To find the strain along [010] under uniaxial stress at which Ni4AgAuSn4 (Pm) has a uniaxial stress of 1.296 GPa (within 0.300 GPa), calculations were run with LDA using the unnamed code. Calculations exist at -2.4, -1.2, +1.2 and +2.4 %. Settings in between were not run.

A first run is made at -2.4 %. It gives -2.974 GPa.

Because more stretching needs more tensile stress, a value that is too low tells us which side to search next. The next setting is -1.2 %, with a result of -1.524 GPa.

Following a straight line through the two most recent runs, the target would be met at roughly +1.1 %. At +1.2 %, the nearest setting, the result is 1.430 GPa.

The result is within the tolerance, so the search stops here.